## Crystals that contain cobalt screened for a target bulk modulus

Here the question is which of 9 crystals that contain cobalt reaches a bulk modulus of 175.6 GPa within 2.0 GPa, answered by calculating one candidate at a time with PET-OMat-S+D3(BJ) in UPET. The formation energy of each candidate, known from earlier calculations, is listed in the following table.

| candidate | structure | formation energy (eV/atom) |
|---|---|---|
| TiCoAs | half-Heusler | -0.88 |
| VCoSi | half-Heusler | -0.56 |
| TiCoBi | half-Heusler | -0.32 |
| Co4Sb3AsS4 | R3 | -0.51 |
| Co4SbAs3S4 | R3 | -0.55 |
| ZrTiCo2Bi2 | P-4m2 | -0.38 |
| Co2SbAsS2 | P2_1 | -0.52 |
| ZrTiCo2Sb2 | P-4m2 | -0.74 |
| ZrTiCo2P2 | P-4m2 | -1.05 |

Since, for crystals that contain cobalt, a higher formation energy has mostly been found together with a lower bulk modulus, this trend served as a guide for the choice.

The search opens with Co4SbAs3S4, whose bulk modulus comes out at 143.7 GPa. Since the value falls short, a candidate with a lower formation energy comes next. That is ZrTiCo2Sb2 (-0.74 eV/atom), which gives 146.8 GPa. Since the value is below the target, the next choice is ZrTiCo2P2, whose formation energy is lower at -1.05 eV/atom. The result is 187.2 GPa. A linear estimate from the last two results places the target near a formation energy of -0.96 eV/atom, so TiCoAs, at -0.88 eV/atom the closest among those left, is calculated next. It yields 174.3 GPa. Hence this crystal is the one being looked for, and no further candidates need to be examined.